Screening films that contain antimony for a target ionisation energy

Which of 10 films that contain antimony has an ionisation energy of 5.328 eV within 0.030 eV is determined by HSEsol calculations in VASP, one candidate at a time. All structures had been relaxed with PBE before these calculations. Earlier calculations give the band gap of each candidate, listed below.

```
candidate,crystal structure,film,band gap (eV)
GeSnSb2Te5(010),Cm,6.2 Å,0.932
In3SbP2(100),I-4m2,8.8 Å,1.222
BSb(110),zinc blende,3.7 Å,1.541
Sb2Te2Se(010),Cm,8.4 Å,1.392
Na2ZnSnSb2(100),–,"9 Å, Sn at the surface",0.773
BiSb3Te3Se3(010),Cm,8.3 Å,1.424
Al3InSb2P2(010),Cm,10.6 Å,1.418
InSb(11-20),wurtzite,4.7 Å,1.962
Al5SbAs3P(010),Imm2,4.1 Å,2.076
GaInSbAs(11-20),R3m,8.8 Å,1.343
```

Among films that contain antimony, a larger band gap has mostly gone with a higher ionisation energy in earlier results. The search uses this as a guide. The search begins with BiSb3Te3Se3(010), at 5.399 eV. The result is too high. Next is GaInSbAs(11-20), whose band gap is smaller (1.343 eV), giving 5.169 eV. A straight line through the last two points meets the target at a band gap of about 1.399 eV, so Sb2Te2Se(010) (1.392 eV) is next. It gives 5.380 eV. Search outcome: none found. The rule guiding the search, together with the values obtained so far, points to a band gap from 1.343 eV to 1.392 eV. None of the remaining candidates lies in this interval. The nearest value, 5.380 eV, was obtained for Sb2Te2Se(010).